The question is which of 14 crystals that contain mercury reaches a maximum zone-centre phonon frequency without LO shift of 178.4 cm⁻¹, give or take 8.0 cm⁻¹. Each candidate gets its own LDA calculation in GPAW. The table below gives the mean atomic mass for all candidates, known in advance.

```
candidate	mean atomic mass (u)
CdHgTeS (P3m1)	118.2
MgHgSe2 (P-4m2)	95.7
Hg3SeS2 (P3m1)	124.1
HgPd2Sb (Heusler)	133.8
Ag2HgSiTe4 (I-42m)	119.4
ZnHgSe2 (R3m)	106.0
MgHgS2 (P3m1)	72.3
ZnHg4Te5 (Imm2)	150.6
HfHg2Se4 (I-4)	127.9
ZnHgSe2 (P-4m2)	106.0
Hg2Ir (P4/mmm)	197.8
LiHgP (half-Heusler)	79.5
HgS (P6_3mc)	116.3
LuHgSn (half-Heusler)	164.8
```

Looking at earlier results for crystals that contain mercury, we see that a higher mean atomic mass usually comes with a lower maximum zone-centre phonon frequency without LO shift. That tells us where to look.

Starting with ZnHgSe2 (R3m), the result is 217.8 cm⁻¹. The value being too high, the search turns to Hg3SeS2, which has a higher mean atomic mass (124.1 u). Its calculated value is 281.0 cm⁻¹. So Hg3SeS2 took us further from the target, even though mean atomic mass said otherwise. Mean atomic mass is only a rough guide, and the search continues. Since the result is above the target, we pick LuHgSn with its higher mean atomic mass of 164.8 u. That gives 128.0 cm⁻¹. The linear estimate from the last two results says mean atomic mass should be about 151.4 u. We take ZnHg4Te5, with 150.6 u, the closest left, and get 182.2 cm⁻¹. That matches the target of 178.4 cm⁻¹ within the tolerance, so this crystal is the one we wanted.